Crystals of space group Cm: selection by minimum direct gap

Which of 11 crystals of space group Cm has a minimum direct gap of 2.099 eV, within 0.100 eV? To answer this, the minimum direct gap is calculated for one candidate at a time with PBEsol in VASP. For each candidate, the volume per atom is known from earlier calculations and is given here.

```
candidate	volume per atom (Å³)
LuAl2InO6	11.985
ScGa5N6	11.828
Sc2AlInN4	10.856
Y2Sc2GaN5	12.330
Sn2Pb3Te4Se	31.529
GaInH6N2F6	9.912
YAl4InN6	12.279
YSc3B2N6	14.454
Al7As3P4	21.476
Ba3Al2SnO8	13.608
Cd4TeSeS2	27.829
```

For crystals of space group Cm, earlier results indicate that the minimum direct gap is mostly smaller where the volume per atom is larger. This trend guides the choice.

Calculation begins with YAl4InN6, which gives 2.240 eV.

This is too high, so a crystal with a larger volume per atom comes next: Ba3Al2SnO8, whose volume per atom is 13.608 Å³. It gives 2.104 eV.

That crystal meets the target of 2.099 eV, and the search stops here.